Using PBE in CP2K 2026.2, the pressure was adjusted from run to run to bring the volume per atom of NaMgAs (P4/nmm) to 23.211 Å³, within 0.060 Å³. The available settings are limited to 0, 0.5, 1 and 2 GPa.

Starting at 0 GPa, the value obtained is 23.742 Å³. The value so far is too high. Since pressure lowers the volume per atom, the next run used 0.5 GPa, which gave 23.401 Å³. From a linear estimate the target should lie at roughly 0.78 GPa. The run is made at 1 GPa, the closest available setting, and returns 23.093 Å³. Between the neighbouring settings 0.5 GPa and 1 GPa the result passes through 23.211 Å³, but no available setting lands within the tolerance. The best is 1 GPa, which gave 23.093 Å³. By linear interpolation the target would be reached at about 0.81 GPa.